Which of 12 crystals of space group R3m has a longitudinal speed of sound of 3.51 km/s, within 0.10 km/s? The longitudinal speed of sound is calculated with PET-OMat-S in UPET 0.3.1, one candidate at a time. For each candidate, the volume per atom is available from earlier calculations, as listed here.

```
candidate    volume per atom (Å³)
Mg4Hg4Se3S5                  26.4
ZnPbSeS                      26.7
CdCuS2                       21.5
GaAlP2                       20.9
GeSnTeS                      27.2
BaHfBiSb                     33.5
K4BeAsP                      33.9
HfVMoC2                      12.1
MnGaPtOs                     14.4
MgZnTeSe                     28.4
Al6InSb7                     31.1
Y5Ga2N7                      16.6
```

Since earlier results for crystals of space group R3m show the longitudinal speed of sound mostly falling as the volume per atom rises, we choose candidates with this in mind.

For the first candidate, GaAlP2, we obtain a longitudinal speed of sound of 6.74 km/s.

Since the value is too high, we look for a larger volume per atom. BaHfBiSb, at 33.5 Å³, gives 3.14 km/s.

The linear estimate from the last two results is a volume per atom of about 32.2 Å³. We take Al6InSb7, whose volume per atom of 31.1 Å³ is nearest, and obtain 4.32 km/s.

At this point the search stops without a match. From the results so far and the rule that guided the search, the crystal we want should have a volume per atom between 31.1 Å³ and 33.5 Å³, yet none of the untried candidates falls in that range. The closest result came from BaHfBiSb, with 3.14 km/s.